A value of the share of P replaced by As is sought for which B2PN (Cm) has a lattice parameter a of 15.19 Å, within 0.01 Å. The lattice parameter a is calculated with GFN1-xTB using tblite. No settings other than 0, 33.3, 66.7 and 100 % are available for runs.

The initial run is carried out at 66.7 % and gives 15.25 Å. As the result is too high and a single run does not indicate the direction, a second calculation is performed at 100 %, yielding 15.39 Å. The last step went in the wrong direction, so 33.3 %, on the other side, is tried next. It gives 15.19 Å. Agreement with the target within the tolerance is reached, and the search is closed, three runs having been made.